The aim of this experiment is to find the strain along [010] under uniaxial stress at which GeSnSe2 (Pm) has a band gap of 0.889 eV, with a tolerance of 0.008 eV. The runs use SCAN in GPAW 26.7.0. All calculations start from structures that were relaxed earlier with r2SCAN+rVV10. We can perform runs at -1.5, -0.75, 0, +0.75 and +1.5 %, but at no other settings.

Starting at 0 %, the result is 0.840 eV. Since the result is too low and the direction of change is not yet known, a second setting, -1.5 %, is tested. It gives 0.765 eV. Assuming a straight-line dependence through the last two runs, the target would be met at about +0.98 %. At +0.75 %, the nearest available setting, the result is 0.884 eV. This value satisfies the tolerance, so the protocol stops at this point.